### Adjusting pressure to obtain a given lattice parameter a for ZnPb2TeS2 (I4mm)

This section determines the pressure at which ZnPb2TeS2 (I4mm) attains a lattice parameter a of 4.0356 Å, within 0.0080 Å, using PBE calculations carried out in VASP. Calculations are available at 0, 1.5, 3, 4.5 and 6 GPa and at no other settings.

Starting at 0 GPa gives a value of 4.0771 Å. With the current result too high, the next step follows from the fact that pressure usually shortens the lattice parameters. That step is 1.5 GPa, and its value is 4.0301 Å.

With this result inside the tolerance, the search stops here, having taken two runs. Between the calculated points, interpolation gives about 1.32 GPa as the setting for exactly 4.0356 Å.